The question is at which share of S replaced by P the density of YS (rock salt) reaches 4.945 g/cm³, within 0.020 g/cm³. It is answered by PBEsol calculations in VASP 6.6.1. The runs are restricted to 0, 25, 50, 75 and 100 %.

The first run is made at 75 %, and 4.627 g/cm³ is obtained. The value is too low. Since the direction is not yet known, 100 % is tried next, and 4.528 g/cm³ is obtained. The direction was wrong, so the other side is tried at 50 %. This yields 4.727 g/cm³.

The last step went the right way but not far enough, so 25 % is tried next. It gives 4.833 g/cm³. Since the last step was in the right direction but too small, 0 % is calculated next, yielding 4.942 g/cm³. The target of 4.945 g/cm³ is reached within the tolerance. No further settings were tried.